This entry records a search for the pressure at which KMgF3 (cubic perovskite) attains a volume per atom of 12.71 Å³ to within 0.02 Å³, using PBEsol in the unnamed plane-wave code. For this question the available runs cover -2, -1, 0, 0.3, 0.7, 1.5, 3, 5, 7.5 and 10 GPa only.

The search begins at -2 GPa, where the result is 13.10 Å³. So far the result is too high. It is known that pressure lowers the volume per atom, so 0.7 GPa is the natural next step, and it gives 12.60 Å³. A straight line through the last two runs reaches the target at about 0.11 GPa. The nearest available setting is 0 GPa, which gives 12.72 Å³. The result lies within the allowed deviation from the target, so the search ends after three runs.